The question in this section is which of 13 films that contain tin has an ionisation energy of 7.8 eV, to within 0.1 eV. The ionisation energy was calculated one candidate at a time with HSE06@PBE in GPAW. All structures had first been relaxed with r2SCAN, and these relaxed structures were then used for the calculations.

The table below lists the band gap of each candidate, taken from earlier calculations.

| candidate | crystal structure | film | band gap (eV) |
|---|---|---|---|
| Mg2SnS3(10-10) | P-3m1 | 13.1 Å | 1.66 |
| SrSnTe2(001) | – | 13 Å, Sn at the surface | 1.08 |
| Zn2SnO4(010) | Pbam | 14.6 Å | 3.13 |
| Si4GeSn(010) | Imm2 | 12.0 Å, H-capped | 1.04 |
| GeSnTeSe(11-20) | R3m | 4.2 Å | 1.38 |
| Si3Sn(100) | P2/m | 22.8 Å, H-capped | 0.87 |
| ZnSn2O3(100) | C2/m | 8.9 Å | 2.74 |
| SnSeS(110) | Imma | 10.6 Å | 1.36 |
| SiSn(11-20) | wurtzite | 8.5 Å, H-capped | 2.07 |
| Cs2SnCl6(111) | Fm-3m | 6.2 Å | 4.37 |
| PbSnS2(010) | Amm2 | 8.2 Å | 1.72 |
| Ge2SnTe2Se(11-20) | P3m1 | 8.4 Å | 1.14 |
| Rb2SnBr6(111) | Fm-3m | 6.1 Å | 2.84 |

The choice of candidates was guided by earlier results for films that contain tin, in which a larger band gap is mostly accompanied by a higher ionisation energy.

The first candidate is SiSn(11-20), and its ionisation energy comes out as 5.1 eV. Since the result is too low, I moved to Zn2SnO4(010), whose band gap is larger at 3.13 eV, and this gives 7.6 eV. The result falls short of the target, so Cs2SnCl6(111) was chosen for its larger band gap (4.37 eV). It gives 7.8 eV. This is within the tolerance, so this crystal is the one that was being looked for.